Identifying a crystal with a prescribed elastic constant C44 among crystals that contain gallium

Calculations with SevenNet-l3i5 in SevenNet are used to find, among 11 crystals that contain gallium, a crystal with an elastic constant C44 of 41.47 GPa, within 2.00 GPa. The candidates are treated one at a time.

For each candidate, the formation energy has been determined in previous calculations, as summarised in the table below.

```
candidate,structure,formation energy (eV/atom)
MgGa6Co6,P6/mmm,-0.268
YSc2GaN4,I4/mmm,-1.351
Mg2ScGa3O8,R-3m,-2.396
GaAlP2,P-4m2,-0.535
LuAl2GaO6,R3,-2.834
GaTlCu2S4,I-4,-0.405
ScGaN2,P3m1,-1.034
Ga2CO,P-6m2,-0.405
Al2GaSbAs2,I-4m2,-0.319
Ga4InAs5,I-4m2,-0.318
GaInBAs3,P3m1,0.053
```

The choice of candidates draws on earlier results for crystals that contain gallium, which indicate that a higher formation energy mostly goes together with a lower elastic constant C44. The first candidate is LuAl2GaO6, with an elastic constant C44 of 79.74 GPa. Since the result exceeds the target, the next candidate is chosen with a higher formation energy. This is YSc2GaN4, with a formation energy of -1.351 eV/atom, and its calculation yields 114.31 GPa. The result for YSc2GaN4 moved away from the target, contrary to the rule of thumb, which shows that the formation energy is not the only factor. To lower the result, a candidate with a higher formation energy is selected, namely GaInBAs3 (0.053 eV/atom). It yields 19.95 GPa. A linear estimate from the last two results puts the target near a formation energy of -0.267 eV/atom. The closest remaining candidate is MgGa6Co6 (-0.268 eV/atom), which yields 42.48 GPa. With this result, the crystal sought has been found, the target of 41.47 GPa having been met after four runs.